## Screening of crystals of space group P6_3/m for a target formation energy

This record covers a search among 8 crystals of space group P6_3/m for a formation energy of -1.1648 eV/atom within 0.0700 eV/atom. The formation energy of each candidate was calculated individually, using SevenNet-0 in SevenNet. The table below records the mean nearest-neighbour distance of each candidate, as obtained in earlier calculations.

| candidate | mean nearest-neighbour distance (Å) |
|---|---|
| Ge3N4 | 1.85 |
| Ga3NO3 | 1.87 |
| Ge3As4 | 2.53 |
| SiAs2O7 | 1.72 |
| LaH3O3 | 1.20 |
| Si3Sb4 | 2.64 |
| Sr3CrN3 | 2.15 |
| SiSb2O7 | 1.83 |

Earlier results for crystals of space group P6_3/m showed that those with a larger mean nearest-neighbour distance mostly had a higher formation energy. This trend was used to choose the next candidate. The search started with SiSb2O7, which gave -1.5317 eV/atom. To bring the value up, a larger mean nearest-neighbour distance was needed. Sr3CrN3, at 2.15 Å, was calculated and returned -0.8952 eV/atom. A straight line through the last two results put the target at a mean nearest-neighbour distance of about 2.01 Å. Of the remaining candidates, Ga3NO3 came nearest (1.87 Å) and gave -1.4293 eV/atom. The search ended without a match. Based on the results so far and the rule that guided the search, the wanted crystal was expected to have a mean nearest-neighbour distance between 1.87 Å and 2.15 Å, but none of the untried candidates fell in that range. The closest result was that of Ga3NO3, at -1.4293 eV/atom.